## BN (zinc blende): finding the right share of B replaced by Al for a target heat capacity at 300 K

Looking for the share of B replaced by Al that puts the heat capacity at 300 K of BN (zinc blende) at 11.31 J/(K·mol of atoms) to within 0.30 J/(K·mol of atoms), using PET-OMAD-S calculations in UPET. The available settings are limited to 0, 25, 50, 75 and 100 %, and the answer must be sought among these.

We started at 100 % and got 15.45 J/(K·mol of atoms). Since the first run already used an extreme setting and its value was too high, the search can only move one way. 75 % is next and gives 14.31 J/(K·mol of atoms). A straight line through the last two runs hits the target at about 9 %. The nearest available setting is 0 %, which gives 8.53 J/(K·mol of atoms). The linear estimate says about 36 %. We ran the nearest available setting, 25 %, and got 11.18 J/(K·mol of atoms). This falls within the tolerance of the target, and the search ends after four runs.